## Screening point defects in crystals that contain nitrogen by substitution energy

Which of 13 point defects in crystals that contain nitrogen has a substitution energy of -1.7 eV, within 0.2 eV? I calculated the substitution energy for one candidate at a time, using r2SCAN in the unnamed code. Below is the change in volume per atom of each candidate, taken from earlier calculations.

| candidate | crystal structure | defect | change in volume (%) |
|---|---|---|---|
| Ti6CN5 | C2/m | F-doped, cell of 24 atoms | 1.676 |
| ScN | P6_3/mmc | O-doped, cell of 32 atoms | -0.311 |
| In2AsN | R3m | C-doped, −2% biaxial strain in the (0001) plane, cell of 28 atoms | 0.615 |
| MgSiN2 | Pna2_1 | Mn-doped, cell of 32 atoms | 0.299 |
| Sc4In3N7 | C2/m | O-doped, cell of 28 atoms | -0.043 |
| TaMoN2 | P-6 | In-doped, cell of 36 atoms | 1.414 |
| Al2Ga4PN5 | P3m1 | Sn-doped, cell of 48 atoms | 2.280 |
| CrMoCN | P-6m2 | O-doped, cell of 32 atoms | 0.057 |
| Ti2NbN3 | I4/mmm | W-doped, cell of 30 atoms | -0.546 |
| Sc2InN3 | P-3m1 | Pb-doped, +3% biaxial strain in the (0001) plane, cell of 24 atoms | 1.503 |
| ZrHf2TiN4 | C2/m | O-doped, cell of 32 atoms | 0.125 |
| Zr2CN | R-3m | Cl-doped, cell of 32 atoms | 2.257 |
| ScAlGa4N6 | Cm | S-doped, cell of 36 atoms | 3.756 |

The choice of candidates rests on earlier results for point defects in crystals that contain nitrogen: those with a larger change in volume per atom mostly have a higher substitution energy. I started with O-doped CrMoCN. Its substitution energy comes out as -2.3 eV. Since the value is too low, the next choice is Mn-doped MgSiN2, whose change in volume per atom is larger at 0.299 %. The result is 1.4 eV. The value is too high, so a smaller change in volume per atom is needed. O-doped ZrHf2TiN4, at 0.125 %, gives -1.3 eV. The search is done and did not find the crystal. Judging from the rule and the three runs made, it should have a change in volume per atom between 0.057 % and 0.125 %, and none of the candidates not yet tried lies between those values. Of what was computed, O-doped ZrHf2TiN4 came closest at -1.3 eV.